**LiNbS2 (P6_3/mmc): the pressure for a given mean nearest-neighbour distance**

At which pressure does the mean nearest-neighbour distance of LiNbS2 (P6_3/mmc) reach 2.4941 Å, within 0.0030 Å? Calculations with MACE-MPA-0 in MACE 0.3.16 answer this. The available settings are limited to 0, 2, 4 and 8 GPa.

The first run, at 2 GPa, gives 2.5064 Å. So far the value is too high. It is known that pressure usually brings the atoms closer together. This points to 8 GPa as the next setting. The result is 2.4641 Å. Joined by a straight line, the last two runs reach the target at about 3.7 GPa. So the next run is at 4 GPa, the nearest setting available. It gives 2.4934 Å. This is within the tolerance. The search ends.